# Finding the biaxial strain in the (0001) plane that gives AlGaSbAs (P3m1) a target mean nearest-neighbour distance

Goal: a mean nearest-neighbour distance of 2.534 Å (tolerance 0.002 Å) for AlGaSbAs (P3m1), by adjusting the biaxial strain in the (0001) plane. Method: optB88-vdW in CP2K 2026.2. My runs are restricted to a fixed set of settings, namely -2, -1, 0, +1 and +2 %.

At 0 %, the first result was 2.556 Å. So far the result is too high. It is known that stretching a crystal usually moves its atoms apart. On that basis I continued with -1 %, which gave 2.545 Å. From a straight line through the last two runs I expected the target near -2.0 %. The run at -2 %, the nearest setting, gave 2.533 Å. The result lies within the tolerance of the target, so no further runs are needed.